Matching a wanted entropy at 298 K among crystals of space group P-43m

Which of 14 crystals of space group P-43m has an entropy at 298 K of 7 J/(K·mol of atoms), within 1 J/(K·mol of atoms)? We calculate the entropy at 298 K for one candidate at a time, with PET-OMAD-S in UPET.

The volume per atom of every candidate is already known from earlier calculations. Here they are.

| candidate | volume per atom (Å³) |
|---|---|
| Ga4PN3 | 13.34 |
| Mg4Ni3AgSb4 | 19.15 |
| Sc4Ni3PdSb4 | 18.97 |
| Mg4AgAu3Sb4 | 22.46 |
| Zn4S3O | 17.12 |
| Al4PN3 | 12.65 |
| Be4TeS3 | 16.03 |
| Nb3VFe4Sb4 | 16.71 |
| AlIn3P4 | 24.05 |
| NaLi7Se4 | 18.70 |
| Hf4Ni4Ge3Sn | 16.76 |
| Si7Sn | 21.56 |
| Cu4I3Cl | 24.32 |
| GaB3N4 | 7.13 |

Among crystals of space group P-43m, a larger volume per atom mostly goes with a higher entropy at 298 K, according to earlier results. The search uses this to pick the next candidate.

1. The first candidate is Zn4S3O. Its entropy at 298 K comes out at 28 J/(K·mol of atoms).
2. Too high. GaB3N4 has a smaller volume per atom, namely 7.13 Å³, so it comes next. It gives 7 J/(K·mol of atoms).

That matches the target of 7 J/(K·mol of atoms). The search ends here, after two runs.